Here the task is to find the biaxial strain in the (001) plane that brings the density of ZrHf3O8 (P-42m) to 8.866 g/cm³, with a tolerance of 0.010 g/cm³. The runs are done with CHGNet 0.3.0 in the chgnet package. The runs I have available cover 0, +0.8, +1.6 and +2.4 % and nothing in between.

The first run, at 0 %, gives 9.136 g/cm³. The current result is too high. I use the fact that stretching a crystal usually lowers its density, so +1.6 % is the natural next step. It gives 8.962 g/cm³. If the value changed linearly, the target would be reached at about +2.48 %. The closest available setting is +2.4 %. It gives 8.867 g/cm³. This is close enough to the target of 8.866 g/cm³, and the search ends after three runs.